Finding the strain along [100] under uniaxial stress that gives Ga2In3P5 (I-4m2) the mean nearest-neighbour distance we want

For Ga2In3P5 (I-4m2), we look for the strain along [100] under uniaxial stress that brings the mean nearest-neighbour distance to 2.434 Å, within 0.001 Å. Each run uses LDA in SIESTA 5.4.2. The runs are limited to -2.4, -1.2, 0, +1.2 and +2.4 %, and nothing in between.

Our first try is at 0 %, and it comes out at 2.448 Å. Right now we are too high. Here the physics helps: stretching a crystal usually moves its atoms apart. That points us to −1.2 %, which gives 2.442 Å.

If we draw a straight line through the last two points, it reaches the target near −2.8 %. We run the closest available setting, −2.4 %, and get 2.435 Å. Close enough: the result sits within the tolerance, so the search ends here.